At what biaxial strain in the (010) plane does the density of ErHfC4 (Pmmm) come to 10.488 g/cm³, within 0.010 g/cm³? This is answered by calculations with PET-OMat-S, carried out in UPET. The data set contains runs for 0, +0.5, +1 and +1.5 %, and for no other settings.

Starting at 0 %, the calculation gives 10.561 g/cm³. At this point the value is too high. The search continues on the side given by the fact that stretching a crystal usually lowers its density, which leads to +1 % and a result of 10.427 g/cm³. A linear estimate from the last two runs gives about +0.54 %. The next run is therefore at +0.5 %, the nearest available setting, and the result is 10.489 g/cm³. The run at +0.5 % gives 10.489 g/cm³, which meets the target of 10.488 g/cm³. In all, three runs were made.